Calculations with r2SCAN in VASP determine the biaxial strain in the (010) plane that brings the density of Ga6As5P (Cm) to 5.222 g/cm³ within 0.010 g/cm³. Calculations can be run at -3, -2, -1 and 0 % and at no other settings.

First run at 0 % gives 5.114 g/cm³. -1 % comes next, because the value is too low and stretching a crystal usually lowers its density. It yields 5.190 g/cm³. Right direction, not far enough. Next -2 %: 5.265 g/cm³. The target 5.222 g/cm³ lies between the results for -2 % and -1 %, yet both miss the tolerance. The nearest is -1 %, at 5.190 g/cm³. Interpolating linearly gives roughly -1.4 %.